### Search for the pressure at which GeTe (R3m) reaches a given lattice parameter a

For GeTe (R3m), the pressure is varied until the lattice parameter a comes to 4.160 Å within 0.002 Å. Runs use GPAW with r2SCAN. Calculations can be run at 0, 0.5, 1 and 2 GPa and at no other settings.

At 0 GPa, the first calculation gives 4.179 Å.

The current value is too high. Since pressure usually shortens the lattice parameters, the next run uses 0.5 GPa, which gives 4.169 Å.

From a straight line through the last two results, the target lies near 0.95 GPa. At 1 GPa, the closest available setting, the result is 4.159 Å.

That is close enough to 4.160 Å, and no further runs are made.